Using UPET with PET-OMat-S, we calculate the elastic constant C44 of one candidate at a time until one of the 8 crystals of space group R3m comes within 3 GPa of 36 GPa. Before starting, it helps to look at what is already known. The mean nearest-neighbour distance of each candidate has been calculated before and is given below.

\begin{tabular}{lr}
\hline
candidate & mean nearest-neighbour distance (Å) \\
\hline
Ga5Bi2Sb3 & 2.717 \\
Y3Sc3InN7 & 2.341 \\
Mg5Te4S & 2.706 \\
Cu5Se2S3 & 2.268 \\
Co2Ni2Pt & 2.492 \\
Hf2TiNb2N5 & 2.197 \\
Al4Ga3Sb5As2 & 2.611 \\
ZrCrSiC & 2.222 \\
\hline
\end{tabular}

Earlier results for crystals of space group R3m suggest a trend: a larger mean nearest-neighbour distance usually comes with a lower elastic constant C44. The choice of candidates follows this trend. The search starts at Cu5Se2S3, and the elastic constant C44 we obtain is 12 GPa. Since we are below the target, we move to a smaller mean nearest-neighbour distance. The candidate is Hf2TiNb2N5 (2.197 Å), and it gives 173 GPa. A straight line through the last two results puts the target at a mean nearest-neighbour distance of about 2.257 Å. Of the candidates left, ZrCrSiC comes nearest, with 2.222 Å, and it gives 28 GPa. After three runs, the search ends without a match. The results so far, together with the rule that guided the search, place the wanted crystal at a mean nearest-neighbour distance between 2.197 Å and 2.222 Å, but none of the untried candidates falls in that range. The closest result was that of ZrCrSiC, at 28 GPa.